Biaxial strain in the (010) plane and the density of MoB (Cmcm)

At which biaxial strain in the (010) plane does the density of MoB (Cmcm) come to 8.64 g/cm³, within 0.01 g/cm³? I used OFR2 calculations in VASP to find out. My runs can be set up at -0.5, 0, +0.5 and +1 % and nowhere else.

At -0.5 %, the first run gives 8.69 g/cm³. The current value is too high. From physics, stretching a crystal usually lowers its density. The next setting is therefore 0 %, and there the value is 8.64 g/cm³. That result lies close enough to the target of 8.64 g/cm³, and the search stops after two runs.